For Ba2GeTe2Se2 (P2_1/m), the share of Te replaced by S is varied until the volume per atom comes to 32.80 Å³ within 0.30 Å³. Method: r2SCAN, program: VASP. The available settings are limited to 0, 25, 50, 75 and 100 %.

The search begins at 0 %, which gives 34.70 Å³. 25 % was chosen next, because the first run, made at one end of the range, had given a value that was too high and left settings on only one side. It gave 33.64 Å³. By a straight line through the two latest results, the target lies at about 45 %. The run at 50 %, nearest to it, gives 32.68 Å³. The result lies within the tolerance of the target, so the search was ended after three runs.